We have 11 crystals of two elements and want one whose maximum zone-centre phonon frequency without LO shift is 312.8 cm⁻¹, give or take 20.0 cm⁻¹. We calculate the maximum zone-centre phonon frequency without LO shift for one candidate after another with PET-OMAD-S in UPET.

The table gives the mean atomic mass of each candidate, which we know from the start:

| candidate | structure | mean atomic mass (u) |
|---|---|---|
| VO | rock salt | 33.47 |
| CaAl2 | I4/mmm | 31.35 |
| Zn4C3 | R-3m | 42.51 |
| LuPd | CsCl type | 140.69 |
| NaO | P4_2/mmc | 19.49 |
| InP | wurtzite | 72.90 |
| KO | P6_3/mmc | 27.55 |
| SiSn | Pmma | 73.40 |
| Mg3Ag13 | P4mm | 92.20 |
| W4Mo | R-3m | 166.26 |
| Si7C | P3m1 | 26.08 |

If we look at earlier results for crystals of two elements, a higher mean atomic mass mostly comes with a lower maximum zone-centre phonon frequency without LO shift. We choose the next candidate with that in mind.

We begin with LuPd and get 107.2 cm⁻¹. The result is below the target, so we go for a lower mean atomic mass. With Mg3Ag13, at 92.20 u, we get 229.9 cm⁻¹. A straight line through the last two results puts the target at a mean atomic mass of about 59.44 u. Of the crystals left, InP comes nearest, at 72.90 u, and gives 320.6 cm⁻¹. This crystal fits 312.8 cm⁻¹, and the search ends here after three runs.